**Uniaxial strain along z required for a target volume per atom of Zr (hcp)**

The uniaxial strain along z is sought at which Zr (hcp) has a volume per atom of 22.67 Å³ within 0.05 Å³. Each run is a PBE calculation in the unnamed code. Settings other than -3, -2.5, -2, -1.5, -1, -0.5, 0, +0.5, +1 and +1.5 % are not available.

At 0 %, the first result is 23.40 Å³. The value so far is too high. Since stretching a crystal usually gives it more volume, the next setting is -2.5 %, which gives 22.82 Å³. A linear estimate from the last two runs puts the target near -3.15 %. The closest setting available is -3 %, which gives 22.70 Å³. The result is within the tolerance, so the search stops here, after three runs.